Calculations with VASP at the G0W0@PBE level are applied to 11 crystals of space group R3 that contain oxygen, one at a time, to find a crystal whose band gap is 3.30 eV within 0.08 eV. Structural relaxation preceded the calculations and was performed with PBE. The following table records the mean atomic mass, already known for every candidate.

\begin{tabular}{lr}
\hline
candidate & mean atomic mass (u) \\
\hline
Li2GeTeO6 & 31.0 \\
YAl2InO6 & 35.4 \\
Li2MoSnO6 & 32.5 \\
Ga3InO6 & 42.0 \\
Mg2TiGeO6 & 26.5 \\
Sc2GaInO6 & 37.0 \\
LaScAlBiO6 & 51.6 \\
Sc3AlO6 & 25.8 \\
Mg2GeSnO6 & 33.6 \\
Mg2SiSnO6 & 29.1 \\
NaLiTa2O6 & 48.8 \\
\hline
\end{tabular}

For crystals of space group R3 that contain oxygen, earlier results show that the mean atomic mass and the band gap mostly move in opposite directions, with a higher mean atomic mass usually coinciding with a smaller band gap, and the search made use of this.

The search starts with Li2GeTeO6, for which the calculation gives 3.41 eV. Too high a result leads next to Li2MoSnO6, whose mean atomic mass of 32.5 u is higher, and the calculation gives 3.37 eV. This crystal is therefore the one that was sought, and the search ended there.